Our goal here: a Poisson's ratio of 0.255 for Cs2LiGaF6 (P-3m1), within 0.005, by choosing the right share of F replaced by H. All runs are done with PBEsol in the unnamed plane-wave code. You can pick from 16.7, 66.7, 83.3 and 100 %, and no other settings are possible for the runs.

At 83.3 %, our first calculation gives 0.212.

That is too low. One run does not tell us which way to go, so we make a second run at 100 %, which gives 0.211.

We moved away from the target, so the next run is at 16.7 %, on the other side. It gives 0.311.

From the last two runs, a linear estimate puts the target at roughly 63 %. We run at 66.7 %, as close as we can get, and obtain 0.258.

This value is close enough to the target, and we stop after four runs.

The table below lists every run described above, in the order in which it was made.

```
share replaced (%),Poisson's ratio
83.3,0.212
100,0.211
16.7,0.311
66.7,0.258
```